It is to be determined at which biaxial strain in the (001) plane a volume per atom of 19.32 Å³ ± 0.03 Å³ is obtained for Ag3Sn (Pmmn). MACE-MPA-0 calculations are run in MACE for this. Runs may be carried out at -2, -1, 0, +1 and +2 %, and at no other settings.

A starting run at 0 % yields 19.48 Å³.

Because stretching a crystal usually gives it more volume, a value that is too high indicates on which side the next setting should lie. The setting −1 % was taken and yielded 19.31 Å³.

This result is accepted, as it falls within the tolerance of the target. The search required two runs.